**Screening crystals of four elements for a given mean nearest-neighbour distance**

Which of 9 crystals of four elements has a mean nearest-neighbour distance of 1.951 Å, within 0.020 Å? Candidates are calculated one at a time with LDA in CP2K 2026.2. Known values of mean atomic mass for each candidate are given in the table.

| candidate | structure | mean atomic mass (u) |
|---|---|---|
| LaScZnO4 | I4mm | 44.75 |
| LaAgNCl | R3m | 74.06 |
| Sc3GaInN5 | R3m | 38.94 |
| La2ZrZnO6 | R-3 | 53.04 |
| MnSbSe2I | C2/m | 92.31 |
| AlGaIn2P4 | Pm | 56.28 |
| La2ZnNiO6 | R-3 | 49.79 |
| CuTe2C2N2 | C2/m | 52.97 |
| Ga4Te2SeS | P3m1 | 80.64 |

Among crystals of four elements, a higher mean atomic mass has mostly gone together with a larger mean nearest-neighbour distance in earlier results, and the choice was made accordingly. Starting with LaAgNCl, the calculated mean nearest-neighbour distance is 2.562 Å. The value exceeds the target. Next is LaScZnO4, whose mean atomic mass is lower, at 44.75 u. The result is 1.959 Å. The result matches the target of 1.951 Å, so this is the crystal sought. The search took two runs.